Search over pressure for a target lattice parameter a of Pb (fcc)

For Pb (fcc), the pressure is varied until the lattice parameter a comes to 4.83 Å, within 0.01 Å. The calculations use MEAM in LAMMPS. No settings other than 0, 1, 2 and 4 GPa can be run.

At 0 GPa, the result is 4.95 Å. Pressure usually shortens the lattice parameters. With the value too high, 2 GPa is the next setting, and it yields 4.88 Å. The last two results, joined by a straight line, reach the target at about 3.4 GPa. At 4 GPa, the nearest available setting, the result is 4.83 Å. This is within the tolerance, and the search ends after three runs.